The search described here concerns the share of Zn replaced by Mg at which the Poisson's ratio of Zn2SnO4 (spinel) attains 0.328, allowing a deviation of 0.003. It relies on calculations with PBE, run in the unnamed code. Results can be obtained at 0, 25, 50, 75 and 100 %, and at no other settings.

A first calculation is carried out at 100 % and returns 0.294.

The search began at the edge of the range of settings, where the computed value proved too low. All remaining candidates lie on a single side, and among them 50 % is examined next, with a result of 0.328.

With this result the target of 0.328 is met within the tolerance, and the search is complete.